The task is to find the biaxial strain in the (001) plane at which FeAsS (P2_1/c) has a mean nearest-neighbour distance of 2.213 Å, within 0.002 Å. For this, calculations are made with PET-OMAD-S in UPET 0.3.1. It should be kept in mind that runs are possible at -2.25, -1.5, -0.75 and 0 % and at no other settings.

At 0 %, the first run gives 2.226 Å. The result obtained so far is too high. This can be corrected by using the fact that stretching a crystal usually moves its atoms apart. On that basis -1.5 % is chosen, giving 2.202 Å. A straight line through the last two runs reaches the target at about -0.81 %. The nearest setting available is -0.75 %, where 2.214 Å is obtained. At -0.75 %, 2.214 Å is obtained, which is close enough to 2.213 Å. In total, three runs were needed.